# Searching crystals of four elements for a target band gap

Which of 15 crystals of four elements has a band gap of 3.355 eV, within 0.200 eV? Candidates were calculated one after another with PBE in Quantum ESPRESSO. The mean nearest-neighbour distance of each candidate, known from earlier calculations, is listed in the following table.

```
candidate,mean nearest-neighbour distance (Å)
TiSi2Ge4Sn (P-42m),2.47
RbKHgO2 (I4mm),2.29
Cu2IrOsO6 (R-3),1.93
GaInAsP (Pmc2_1),2.46
AlGa5Sb3P3 (P3m1),2.48
Au4SnPbP4 (Amm2),2.41
SrCaTi2O6 (Cmcm),2.08
ZrHfCN (P-6m2),2.29
Li8SiGeO8 (Amm2),1.82
NaSiGeN3 (Cm),1.87
CaHf2PbO6 (I-42m),2.19
SrSc2B2O7 (R32),1.61
ZrHfTi2O8 (I-4m2),1.86
Al6Co3Ni2Ag (P-3m1),2.47
GaIn2SbP2 (P3m1),2.58
```

In earlier results for crystals of four elements, those with a larger mean nearest-neighbour distance were mostly found to have a smaller band gap, and the candidates were selected accordingly.

1. Starting with NaSiGeN3, we obtain a band gap of 2.906 eV.
2. Next, Li8SiGeO8 was chosen for its smaller mean nearest-neighbour distance of 1.82 Å, since the previous value was too low. It yields 4.509 eV.
3. Being too high, the value calls for a larger mean nearest-neighbour distance. For ZrHfTi2O8, with 1.86 Å, the result is 3.459 eV.

Accordingly, this is the crystal being sought, found after three runs.